## Matching a target net spin moment per atom within a set of crystals that contain tellurium

To find a crystal with a net spin moment per atom of 0.886 μB (tolerance 0.050 μB) among 10 crystals that contain tellurium, we calculated candidates individually with r2SCAN in GPAW 26.7.0. For the geometries, we relied on an earlier relaxation with PBEsol. As a starting point, the following table gives the density of states near the Fermi level of each candidate from earlier calculations.

```json
[
  {"candidate": "Mn2GaAgTe4", "structure": "I-42m", "DOS within 0.2 eV of the Fermi level (states/eV per atom)": 0.0},
  {"candidate": "V2SbTe", "structure": "P-6m2", "DOS within 0.2 eV of the Fermi level (states/eV per atom)": 0.6},
  {"candidate": "Sr2TiVTe6", "structure": "P-3m1", "DOS within 0.2 eV of the Fermi level (states/eV per atom)": 0.8},
  {"candidate": "Cr2SbTe", "structure": "P-6m2", "DOS within 0.2 eV of the Fermi level (states/eV per atom)": 0.3},
  {"candidate": "MnZnTe2", "structure": "R-3m", "DOS within 0.2 eV of the Fermi level (states/eV per atom)": 0.4},
  {"candidate": "Fe2SbTe", "structure": "P-6m2", "DOS within 0.2 eV of the Fermi level (states/eV per atom)": 0.9},
  {"candidate": "ZnCrTe2", "structure": "R-3m", "DOS within 0.2 eV of the Fermi level (states/eV per atom)": 0.4},
  {"candidate": "Mn3CrTe4", "structure": "P-3m1", "DOS within 0.2 eV of the Fermi level (states/eV per atom)": 0.3},
  {"candidate": "LiVTe2", "structure": "R-3m", "DOS within 0.2 eV of the Fermi level (states/eV per atom)": 0.8},
  {"candidate": "CeTe", "structure": "rock salt", "DOS within 0.2 eV of the Fermi level (states/eV per atom)": 3.7}
]
```

The choice of the next candidate was based on earlier results for crystals that contain tellurium, in which a higher density of states near the Fermi level mostly accompanies a smaller net spin moment per atom. We began with CeTe, whose net spin moment per atom comes out as 0.564 μB. With the value below the target, we turned to Fe2SbTe, whose density of states near the Fermi level is lower at 0.9 states/eV per atom, giving 0.881 μB. The search among crystals stopped here, with the sought crystal identified after two runs.